The target is a maximum zone-centre phonon frequency without LO shift of 607.5 cm⁻¹ for YSc2N3 (P-3m1), within 0.9 cm⁻¹. The setting to vary is the strain along [0001] under uniaxial stress. Each run uses PBE in the unnamed code. The choice of setting is limited to -2, -1, +1 and +2 %.

We begin at +1 % and get 598.5 cm⁻¹. The value is below the target. The direction is not yet known. A second run at +2 % gives 592.6 cm⁻¹.

Draw a straight line through the last two results. It meets the target near −0.5 %. So the next run is at −1 %, which gives 606.9 cm⁻¹. This is within the tolerance. The search ends.